Screening of crystals that contain iodine for a chosen volume per atom

Calculations with PBE+U (VASP) were run on one candidate after the other to find which of 12 crystals that contain iodine has a volume per atom of 13.6 Å³, with a tolerance of 0.8 Å³. For each candidate, the known mean atomic mass is given in the following table.

| candidate | structure | mean atomic mass (u) |
|---|---|---|
| CrTl2I6O18 | R-3 | 55.9 |
| VTl2I6O18 | P-1 | 55.9 |
| MnTl2I6O18 | R-3 | 56.0 |
| LiFe2IO6 | P-31m | 34.2 |
| NiI3O9 | P3 | 44.9 |
| Na3GdI6 | C2 | 98.8 |
| Sr4Mn6IO18 | I23 | 37.8 |
| Na2CrI6O18 | P-1 | 42.5 |
| EuICl | Pnma | 104.8 |
| FeI2O6 | P2_1 | 45.1 |
| EuIBr | Pnma | 119.6 |
| VCu3I6O18 | P-1 | 46.1 |

In earlier results for crystals that contain iodine, a higher mean atomic mass usually came with a larger volume per atom. Candidates were selected with this in mind.

Calculation starts with CrTl2I6O18, which gives 16.8 Å³. Too high. A crystal with a lower mean atomic mass is chosen, FeI2O6 (45.1 u), and gives 16.1 Å³. As the value is above the target, Sr4Mn6IO18 is chosen next for its lower mean atomic mass of 37.8 u, and it gives 13.7 Å³. Hence this crystal is the one being looked for, and no further candidates need to be examined.